# On the biaxial strain in the (0001) plane required for a prescribed mean nearest-neighbour distance of SiC (P6_3mc)

This section determines the biaxial strain in the (0001) plane at which the mean nearest-neighbour distance of SiC (P6_3mc) equals 1.872 Å to within 0.002 Å, using r2SCAN calculations in GPAW. Calculations can be carried out only at -2.4, -1.2, 0, +1.2 and +2.4 %.

At 0 %, the first calculation yields 1.888 Å. The current value is too high. It is known that stretching a crystal usually moves its atoms apart. The search therefore moves to -1.2 %, which yields 1.871 Å. Since this is within the tolerance, the search terminates here, having required two runs. The setting at which the value would be exactly 1.872 Å is estimated by interpolation as about -1.13 %.